### Identification of a crystal with a target ionisation energy among films that contain tellurium

Which of 10 films that contain tellurium has an ionisation energy of 4.2 eV, within 0.1 eV, was determined by calculating the ionisation energy of the candidates one by one with PBEsol in the unnamed code.

Earlier calculations provide the band gap for every candidate. These values are given below.

| candidate | crystal structure | film | band gap (eV) |
|---|---|---|---|
| CdPbTe2(11-20) | R-3m | 4.5 Å | 1.01 |
| ZnCd3HgTe5(010) | Cm | 4.5 Å | 1.85 |
| Pb5Te4Se(110) | I4/mmm | 6.4 Å | 0.93 |
| Zn4TeSe2S(11-20) | P3m1 | 8.0 Å | 1.99 |
| Pb4TeSe2S(110) | P4mm | 12.3 Å | 0.71 |
| WTeO6(10-10) | R-3 | 4.4 Å | 1.15 |
| Sc2TeS2(010) | Immm | 10.1 Å | 1.14 |
| AlAuTe2(11-20) | P3m1 | 6.6 Å | 0.47 |
| ThBaTe4(110) | C2/m | 11.4 Å | 1.16 |
| K2BiSbTe4(010) | C2/m | 6.7 Å | 0.60 |

Among films that contain tellurium, a larger band gap has been found in earlier results to go mostly with a higher ionisation energy, and the selection was guided accordingly.

For ZnCd3HgTe5(010), the first candidate, the ionisation energy was calculated as 5.3 eV.

This result is too high, so a crystal with a smaller band gap was chosen next: ThBaTe4(110), whose band gap is 1.16 eV. It gave 4.8 eV.

As the value was too high, Pb5Te4Se(110) was taken next because of its smaller band gap of 0.93 eV. A value of 4.4 eV was obtained.

Fitting a straight line to the last two results pointed to a band gap of about 0.81 eV. Next was Pb4TeSe2S(110), with 0.71 eV, the nearest available. Result: 4.4 eV.

The value being above the target, the next candidate was K2BiSbTe4(010), which has a smaller band gap (0.60 eV). It gave 4.2 eV.

With this value, the crystal sought was found, and no further candidates were examined.